# Screening crystals that contain aluminium for a target density

Aim: a crystal among 13 crystals that contain aluminium with a density of 6.81 g/cm³, within 0.20 g/cm³. Method: PET-OMAD-S in UPET, one candidate at a time.

For every candidate I already have the mean atomic mass:

| candidate | structure | mean atomic mass (u) |
|---|---|---|
| SrAl2PbO6 | P4/mmm | 44.48 |
| Li4AlGa3C4 | P-43m | 26.00 |
| Al2In4SbP5 | Pm | 65.82 |
| AlIn4As2P3 | Cm | 72.90 |
| HfTaAlC | P6_3mc | 99.61 |
| Al2CuIr | Cmme | 77.43 |
| Al5B2As7 | R3m | 48.64 |
| Al3B3Sb2N4 | Cm | 34.41 |
| Al3In2N5 | R-3m | 38.06 |
| Al5AuW2 | P4/mmm | 87.44 |
| YAlInSb3 | I4mm | 99.33 |
| Al2GaIn3Sb6 | P3m1 | 99.89 |
| AlGa3AsP3 | R3m | 50.50 |

For crystals that contain aluminium, earlier results show the mean atomic mass and the density mostly rising together: a higher mean atomic mass, a higher density. I choose the candidates with this in mind.

The first candidate is Al3In2N5, which gives 6.35 g/cm³. The value is below the target. I move to SrAl2PbO6, whose mean atomic mass is higher (44.48 u), and obtain 6.87 g/cm³. That matches the target of 6.81 g/cm³ within the tolerance, and I stop after two runs.